## Selecting from crystals that contain oxygen by minimum direct gap

This section searches 10 crystals that contain oxygen for one with a minimum direct gap of 4.5 eV, within 0.1 eV, calculating one candidate at a time with PBE+SOC in SIESTA. Geometries come from an earlier relaxation with PBE. Already available for all candidates is the mean atomic mass, listed here.

| candidate | structure | mean atomic mass (u) |
|---|---|---|
| HfSnO4 | P-4m2 | 60 |
| HfO2 | I4_1/amd | 70 |
| SiPbO3 | cubic perovskite | 57 |
| PbSb2O6 | P-31m | 61 |
| SrZrO3 | cubic perovskite | 45 |
| RbLiSO | P3m1 | 35 |
| SnO2 | I4_1/amd | 50 |
| KHf2BiO6 | Amm2 | 70 |
| AlBiO3 | R3c | 57 |
| GeSnO4 | P-4m2 | 43 |

Since earlier results for crystals that contain oxygen show a larger minimum direct gap mostly where the mean atomic mass is higher, the candidates are chosen with this in mind. The first candidate is RbLiSO, with a minimum direct gap of 0.8 eV. Since the result is too low, the next candidate has a higher mean atomic mass. HfO2, with 70 u, gives 4.5 eV. With this crystal found, the search is complete after two runs.